**Finding the biaxial strain in the (010) plane that gives CoNi2Pd (Pmm2) the wanted strain normal to the plane**

Question: which biaxial strain in the (010) plane brings the strain normal to the plane of CoNi2Pd (Pmm2) to -0.951 %, within 0.200 %? We use PBEsol calculations in VASP to find out. You can run the calculation at -2.4, -1.2, +1.2 and +2.4 %, but at no other setting.

First we calculate at -2.4 %. This gives 1.913 %. With +1.2 % we get -0.962 %. We chose this setting because the last value was too high and a crystal that is stretched in a plane usually gets thinner across it. This lies within the tolerance. The search took two runs. By interpolation between the runs, the value -0.951 % lies at about +1.19 %.